Adjusting biaxial strain in the (100) plane to bring BaSn2PbO6 (Amm2) to a target minimum direct gap

I search for the biaxial strain in the (100) plane that gives BaSn2PbO6 (Amm2) a minimum direct gap of 3.95 eV (tolerance 0.04 eV), calculating with HSE06@PBE in GPAW. I did not relax the structures with the method used for these numbers. They were relaxed with r2SCAN first. The settings available to me are -4.5, -3, -1.5 and 0 %, and no others.

At 0 % the first run gives 3.41 eV. My first run was at one end of the range of settings, and its value came out too low. That leaves only settings on one side, so I ran -3 % next. It gives 3.93 eV. That is within the tolerance, so I stop here after two runs.